**Finding the strain along [001] under uniaxial stress that gives Ba2TiSnO6 (Fm-3m) a chosen uniaxial stress**

My aim was to find the strain along [001] under uniaxial stress for which the uniaxial stress of Ba2TiSnO6 (Fm-3m) comes to 2.535 GPa with an accuracy of 0.500 GPa. I did this with PBEsol in VASP 6.6.1. Runs were possible only at -2, -1, +1 and +2 %, so I had to choose from these values.

I began with a run at −1 %, which gave −2.534 GPa. Because more stretching needs more tensile stress, and my value was too low, I tried +2 % next and obtained 4.405 GPa. A straight line through the last two runs reaches the target at about +1.2 %. The nearest setting I could use was +1 %, and it gave 2.307 GPa. Because this result is within the tolerance of the target, I did not need any further runs.